We want to find, among 16 crystals of space group P3m1, one whose shear modulus is 71.80 GPa to within 3.00 GPa. Each candidate is calculated in turn with PET-MAD-S 1.6 in UPET 0.3.1. The table below lists the mean nearest-neighbour distance of each candidate, taken from earlier calculations.

```
candidate    mean nearest-neighbour distance (Å)
LuZnAgP2                                    2.55
AlGa5As2N4                                  2.02
Si4Ge2SnC3                                  2.01
Ga4Sb2AsP                                   2.49
GaInN2                                      2.00
YGaN2                                       2.02
MgCdHgSe3                                   2.62
AgIrRuMo                                    2.69
InCuSeS                                     2.40
Cd5Hg3SeS7                                  2.56
GaCuS2                                      2.24
AlGa2In3Sb6                                 2.73
Na2InBr2Cl                                  2.97
Nb5MoAs3C3                                  2.34
HfTiPC                                      2.31
AlGa2In3As6                                 2.51
```

Earlier results help here. Among crystals of space group P3m1, those whose mean nearest-neighbour distance is larger mostly have a shear modulus that is lower, and this guides the choice.

1. A first calculation for Si4Ge2SnC3 yields a shear modulus of 63.20 GPa.
2. The result is too low. Following the rule of thumb, we pick GaInN2, which has a smaller mean nearest-neighbour distance of 2.00 Å, and obtain 73.84 GPa.

For GaInN2 we obtain 73.84 GPa, which meets the target. The search needed two runs.